The share of Si replaced by Ge required for a chosen Young's modulus in Si (diamond)

Find the share of Si replaced by Ge for which the Young's modulus of Si (diamond) is 114.05 GPa, to within 2.00 GPa. The Young's modulus comes from AM05 calculations in VASP 6.6.1. The available settings are 0, 12.5, 62.5, 87.5 and 100 %. There are no runs at any other setting.

Starting point: 0 %, which gives 152.47 GPa. We started at one end of the settings and landed too high. So the search continues on the only side left, with 12.5 %, giving 148.47 GPa.

The last step helped but fell short, so 87.5 % next. It gives 119.62 GPa. Right direction, too short a step. So we go on to 100 %, which gives 113.60 GPa. So 100 % is the answer, with 113.60 GPa. We needed four runs.